### Target volume per atom for ZrV4N5 (Immm) and the strain along [100] under uniaxial stress that yields it

Question: at which strain along [100] under uniaxial stress does the volume per atom of ZrV4N5 (Immm) reach 9.27 Å³, within 0.01 Å³? Calculations with PBEsol in VASP answer it. Runs are available only at -1.2, 0, +1.2 and +2.4 %.

The search starts at 0 %. The result is 9.22 Å³.

The value is too low, and stretching a crystal usually gives it more volume. So +1.2 % comes next. It gives 9.28 Å³.

This meets the target of 9.27 Å³. No further runs.